## A screen of films that contain selenium by ionisation energy

Which of 9 films that contain selenium has an ionisation energy of 3.740 eV, within 0.060 eV? The ionisation energy was calculated for one candidate at a time with PBE in SIESTA. The geometries were taken from an earlier relaxation performed with r2SCAN.

Earlier calculations provide the band gap for every candidate, as given in the following table.

| candidate | crystal structure | film | band gap (eV) |
|---|---|---|---|
| Zn2SeS(11-20) | P3m1 | 5.8 Å | 2.945 |
| InCuSeS(010) | Cc | 4.0 Å | 1.639 |
| ZnCdSeS(11-20) | R3m | 8.0 Å | 1.939 |
| BaSe2(010) | C2/c | 12.0 Å | 0.688 |
| Zn5TeSe2S2(100) | Imm2 | 4.0 Å | 2.332 |
| Cd2HgSeS2(010) | Cm | 8.3 Å | 1.477 |
| RbBSe3(001) | P2_1/c | 11.9 Å | 1.627 |
| SnPbSe2(11-20) | R-3m | 4.3 Å | 1.316 |
| Zn5Te4Se(11-20) | R3m | 8.5 Å | 2.029 |

In earlier results for films that contain selenium, crystals with a larger band gap have mostly shown a higher ionisation energy. This observation is used to choose among the candidates.

The value obtained for ZnCdSeS(11-20), the starting candidate, is 5.866 eV. As the result exceeds the target, the search moves to a smaller band gap. The next candidate, BaSe2(010) (0.688 eV), yields 3.780 eV. The result for BaSe2(010), 3.780 eV, lies within the tolerance, which ends the search after two runs.